# Screening sheets that contain selenium for a target minimum direct gap

From a set of 13 sheets that contain selenium, a crystal with a minimum direct gap of 1.198 eV is sought, with a tolerance of 0.040 eV. The minimum direct gap is computed for one candidate at a time using optB86b-vdW in VASP. The table below lists the previously calculated mean nearest-neighbour distance for each of the candidates.

| candidate | form | mean nearest-neighbour distance (Å) |
|---|---|---|
| ScSbTeSe2 | single layer | 2.7756 |
| InBiTeSe2 | single layer | 2.8878 |
| Sc2Te2Se | single layer | 2.8274 |
| GeSe | single layer | 2.5468 |
| SiSeS | single layer | 2.3845 |
| InSbTeSe2 | single layer | 2.8304 |
| BiSbSe3 | single layer | 2.8721 |
| GeSb2Te2Se2 | single layer | 2.8678 |
| InSe | parallel, Se over Se | 2.6658 |
| SbAsTeSe2 | single layer | 2.7893 |
| WSe2 | 3 layers | 2.5448 |
| SnSe | 2 layers | 2.7433 |
| SnSeS | turned 180°, S over Se | 2.6458 |

Earlier results for sheets that contain selenium show that those with a larger mean nearest-neighbour distance mostly have a smaller minimum direct gap. This relation is used to guide the choice of candidates.

SbAsTeSe2 is taken as the first candidate. The calculated minimum direct gap is 0.920 eV. This is too low, so a crystal with a smaller mean nearest-neighbour distance is chosen next: InSe, with a mean nearest-neighbour distance of 2.6658 Å. It gives 1.210 eV. This crystal meets the criterion, and no further candidates need to be examined.